A Young's modulus of 38 GPa is wanted, within 2 GPa. The candidates are 10 crystals that contain cadmium. Each is calculated in turn, with SevenNet-l3i5 in SevenNet.

Values of formation energy from earlier calculations are available for all candidates. They are shown here.

```
candidate,formation energy (eV/atom)
ZnCdHg2S4 (Amm2),-0.4138
Zn3CdO4 (Amm2),-1.2837
ZnCd4HgTe3Se3 (Cm),-0.4680
Cd5HgSe3S3 (P3m1),-0.5470
Cd3HgTe2S2 (Cm),-0.4071
MgZn2CdTe4 (P3m1),-0.5621
Zn3CdSO3 (Pm),-1.0996
Cd2SeS (P3m1),-0.6278
CdSbO3 (R3),-1.2101
Sr2Cd5Ni5 (P-6m2),-0.0918
```

Among crystals that contain cadmium, a higher formation energy has mostly been found together with a lower Young's modulus. The choice of candidates is guided by this.

First, Cd3HgTe2S2 is calculated. The result is 33 GPa.

This is too low. So a crystal with a lower formation energy is taken next: Cd5HgSe3S3, with −0.5470 eV/atom. It gives 39 GPa.

With this crystal, the search is complete after two runs.